# Which of the crystals that contain selenium has the wanted effective hole mass

Which of 14 crystals that contain selenium has an effective hole mass of 0.40 mₑ, within 0.02 mₑ? We answer this by calculating the effective hole mass with LDA in GPAW, one candidate after the other. The crystal structures were relaxed beforehand with PBEsol, a different method from the one used for these values. For each candidate, the minimum direct gap is already available from earlier calculations. The values are as follows.

```
candidate	structure	minimum direct gap (eV)
LiSiBSe4	I-4	2.877
Cd5PbTeSe5	Cm	1.125
Nb2ZnCdSe7	C2	0.346
Tl2SnSe3	P-1	0.626
BaCuSeF	P4/nmm	1.330
ZnPbSeS	P3m1	1.105
MgSe	rock salt	2.379
Zn3Cd3SeS5	P3m1	1.047
CaSe	P6_3/mmc	2.337
Zn2Cd2SeS3	P3m1	0.575
Cd6TeSe3S2	P31m	0.597
SrSe	rock salt	2.615
Mg2Zn2Te3Se	Pm	0.648
Cd2SeS	Pm	0.518
```

In earlier results for crystals that contain selenium, the effective hole mass has mostly been larger where the minimum direct gap is larger, so the minimum direct gap serves as a guide for picking candidates.

1. The first candidate is LiSiBSe4, and its effective hole mass comes out as 0.54 mₑ.
2. That is too high, so the next candidate has a smaller minimum direct gap: MgSe, with 2.379 eV. It gives 0.35 mₑ.
3. The linear estimate from the last two results is a minimum direct gap of about 2.510 eV. We take SrSe, the nearest candidate left with 2.615 eV, and obtain 0.39 mₑ.

This is the crystal the search was looking for.